### Locating the biaxial strain in the (0001) plane at which Li2NbBiO6 (R3) reaches a target minimum direct gap

The target is a minimum direct gap of 1.61 eV for Li2NbBiO6 (R3), with a tolerance of 0.02 eV. We vary the biaxial strain in the (0001) plane and calculate each setting with r2SCAN in VASP 6.6.1. Structural relaxation was done beforehand with PBEsol. We can run the calculation at 0, +1.5, +3 and +4.5 %, and at no other setting.

The first run, at 0 %, gives 1.98 eV. Because the first run already sat at the end of the range and came out too high, every remaining setting lies on one side of it. We therefore continued with +1.5 % and obtained 1.92 eV. We moved in the right direction, but not far enough. The next run is at +3 %, further on, and gives 1.82 eV. The last step went the right way but not far enough, so we go on to +4.5 %. It gives 1.61 eV. Since this is within the tolerance, we stop here.